## Selecting among single layers by effective electron mass

Among 8 single layers, we want the one whose effective electron mass lies within 0.020 mₑ of 0.082 mₑ. We calculate the effective electron mass for one candidate at a time with PBE, using PySCF 2.15.1.

The minimum direct gaps of the candidates, known from earlier calculations, are as follows:

```
candidate,minimum direct gap (eV)
SiPS3,1.686
BiSb3S6,1.287
BiSb3Te6,0.933
InGeBiTe4,0.666
GePb3TeSe2S,1.099
BiSb3Se6,0.975
SnPS3,1.648
PbPS3,2.037
```

We rely on a trend seen earlier for single layers: where the minimum direct gap is larger, the effective electron mass is mostly larger as well. This helps decide which candidate comes next.

We start with SnPS3. It gives 0.651 mₑ.

To bring the value down toward the target, we try a smaller minimum direct gap. BiSb3Se6, at 0.975 eV, gives 0.121 mₑ.

According to a straight line through the two most recent results, the target corresponds to a minimum direct gap of about 0.925 eV. The candidate closest to this value is BiSb3Te6, with 0.933 eV, and it produces 0.094 mₑ.

That result is within the tolerance, so this crystal is the one sought.